**Finding the strain along [0001] under uniaxial stress that gives SiC (P6_3mc) a chosen minimum direct gap**

To find where the minimum direct gap of SiC (P6_3mc) equals 3.042 eV within 0.004 eV, we vary the strain along [0001] under uniaxial stress and calculate each setting with PBEsol+D3(BJ) in SIESTA. We compute this quantity only at -1.5, 0, +1.5 and +3 %.

Starting at 0 %, we obtain a value of 3.027 eV.

This lies below the target, and one point cannot show how the value changes, so a second run follows at +3 %. It gives 2.962 eV.

Going to the other side, to -1.5 %, gives 3.043 eV, as the previous step moved the wrong way.

With this value inside the tolerance around the target of 3.042 eV, the search concludes.

Interpolating between the runs places a value of exactly 3.042 eV at about -1.41 %.